Calculations with SevenNet-l3i5+D3(BJ) in SevenNet 0.13.0 are used to find which of 13 crystals that contain titanium has an elastic constant C11 of 284 GPa to within 10 GPa, treating one candidate at a time.

Values of the formation energy from earlier calculations are available for all candidates and are collected below.

\begin{tabular}{lrr}
\hline
candidate & structure & formation energy (eV/atom) \\
\hline
Mg2TiSiO6 & R3 & -2.88 \\
TiSnPb2O6 & P4mm & -1.92 \\
NaTi2BiO6 & P4mm & -2.48 \\
TiSiC2 & P6\_3mc & -0.11 \\
Ba2HfTiSe6 & Fm-3m & -1.53 \\
TiPbBr6 & P312 & -1.27 \\
ScZrTiTaO8 & I-4 & -3.16 \\
Ti2Si3C5 & R3m & -0.19 \\
Ca2TiSiO6 & P4/mmm & -3.05 \\
Ti2NiPtGe2 & P-4m2 & -0.81 \\
Ti2SiGeO8 & I-4m2 & -2.54 \\
TiSnPb2O6 & P4/mmm & -1.90 \\
TiSnO3 & P4mm & -2.34 \\
\hline
\end{tabular}

In earlier results for crystals that contain titanium, the formation energies and elastic constants C11 mostly move in opposite directions: a higher formation energy goes with a lower elastic constant C11. The search draws on this. The first crystal taken up is Ti2SiGeO8, and its elastic constant C11 is found to be 369 GPa. Since the value exceeds the target, the next candidate should have a higher formation energy. The calculation for TiSnPb2O6 (P4/mmm), whose formation energy is -1.90 eV/atom, gives 280 GPa. This crystal is therefore the one sought, and the search ends here.